The aim is to find the share of Sb replaced by P at which ScSb (rock salt) has a density of 3.50 g/cm³, within 0.10 g/cm³. Each run is a PBEsol calculation in VASP. Only the settings 0, 25, 50, 75 and 100 % are available for runs.

At 0 %, the result is 5.65 g/cm³. Because the first run sat at the edge of the range and its value was too high, the search can only move in one direction. 50 % is next and yields 4.70 g/cm³.

Not yet far enough. The search continues to 100 %, where the result is 3.48 g/cm³. That meets the target of 3.50 g/cm³. Search complete.